In this example, the question is at which strain along [0001] under uniaxial stress the mean nearest-neighbour distance of Ti2Si3C5 (P3m1) reaches 1.9156 Å, within 0.0006 Å. To answer it, we run calculations with PBEsol in the unnamed code. You cannot pick any value you like here. Runs are possible at -1, -0.5, 0, +0.5 and +1 %, and at no other settings.

Starting at 0 %, the result is 1.9190 Å.

So far the value is too high. Since stretching a crystal usually moves its atoms apart, the next setting should lie on the side this points to, so we try −1 %. It gives 1.9130 Å.

From the last two runs, a linear estimate puts the target at roughly −0.57 %. We take −0.5 %, the nearest available setting, and obtain 1.9160 Å.

Since this lies within the tolerance, no further runs are needed.